### Finding the share of Mg replaced by Zn that gives Mg2GeO4 (spinel) a chosen mean nearest-neighbour distance

The task is to find the share of Mg replaced by Zn at which the mean nearest-neighbour distance of Mg2GeO4 (spinel) reaches 1.875 Å, within 0.001 Å. Calculations with PBEsol in VASP 6.6.1 answer it. Settings are fixed in advance. They are 0, 25, 50, 75 and 100 %, and runs are possible at these only.

At 25 %, the first calculation gives 1.869 Å. The value is too low. With only one run, the right direction is unclear. The second run, at 50 %, gives 1.872 Å.

A straight line through the last two runs reaches the target at about 75 %. The nearest available setting is 75 %. It gives 1.875 Å. That is close enough to 1.875 Å. No further runs are needed.